# Screening of crystals of three elements by maximum zone-centre phonon frequency without LO shift

Search over 12 crystals of three elements. Target maximum zone-centre phonon frequency without LO shift: 188.03 cm⁻¹ within 30.00 cm⁻¹. Each candidate is a separate SevenNet-0 calculation in SevenNet. Known mean atomic mass of each candidate:

```
candidate          mean atomic mass (u)
TiSiO4 (Cmmm)                        23
MnCr2As3 (P-3m1)                     64
Zr2Pb3O7 (I4/mmm)                    76
Gd2AuAs4 (P-4m2)                    116
Nb4CO3 (Pmmm)                        54
Pt8Si7Ge (Pm)                       114
Ca3InO (Pm-3m)                       50
Co6PdPt (P4/mmm)                     82
Ge3Sn3N8 (Cc)                        49
In2CO (P3m1)                         64
MgSiN2 (R3m)                         20
Al2CuPt (Cm)                         78
```

Among crystals of three elements, a higher mean atomic mass mostly goes with a lower maximum zone-centre phonon frequency without LO shift. This is known from earlier results. The search uses it to pick candidates. Candidate 1 is Ca3InO. The calculated maximum zone-centre phonon frequency without LO shift is 226.69 cm⁻¹. The value is too high, so the search moves to a higher mean atomic mass. MnCr2As3 has 64 u, and its result is 233.70 cm⁻¹. The result for MnCr2As3 moved away from the target, against the rule of thumb. The mean atomic mass is not all that counts. The search goes on. A higher mean atomic mass is needed, and Zr2Pb3O7 (76 u) is calculated next, returning 680.79 cm⁻¹. Unexpected: Zr2Pb3O7 ends up further from the target. The mean atomic mass is not the whole story. The search continues. Going to a higher mean atomic mass because the value is too high: Gd2AuAs4, mean atomic mass 116 u, result 159.99 cm⁻¹. This is the crystal that was looked for. The search ends here.